# Search over the strain along [001] under uniaxial stress for a desired volume per atom of TiCo2 (cubic Laves)

For TiCo2 (cubic Laves), the aim is a volume per atom of 11.660 Å³ within 0.010 Å³. The strain along [001] under uniaxial stress is varied, and each setting is calculated with PBEsol in GPAW 26.7.0. The available settings for this search are -3, -1.5, 0, +1.5 and +3 %, so the answer has to be taken from these alone.

Starting at 0 %, we obtain 11.781 Å³. Because stretching a crystal usually gives it more volume, a result that is too high tells us which side of the range to try next. We therefore choose -1.5 % and obtain 11.718 Å³.

A straight line through the last two runs reaches the target at about -2.9 %. The nearest available setting is -3 %, which gives 11.660 Å³. Since this matches the target of 11.660 Å³ within the tolerance, no further runs are needed.